Crystals of space group Cm: screening by density

Target density: 5.53 g/cm³, within 0.10 g/cm³. Candidates: 12 crystals of space group Cm. Calculated one by one, PET-MAD-S 1.6, UPET. Known mean atomic mass for each candidate:

```
candidate,mean atomic mass (u)
Si3Ge2C7,26
Si5GeSn2,56
Zr2HfTiO8,45
Si3Ge2SnC2,47
Al2GaSb2As,74
BaMgI2F2,76
Al3In2Sb2P3,65
Ge2Bi2S5,80
GaIn4BN6,52
Si2Ge3Pb5,131
In4SbAs3,101
Zn5HgTe6,108
```

Earlier results on crystals of space group Cm: mean atomic mass and density mostly rise together. A higher mean atomic mass usually means a higher density. This guides which candidate to try.

Began with Al2GaSb2As, which gives 4.53 g/cm³. Too low a result points to a higher mean atomic mass, and In4SbAs3, at 101 u, is calculated next, yielding 5.59 g/cm³. So this crystal meets the target of 5.53 g/cm³. Search finished after two runs.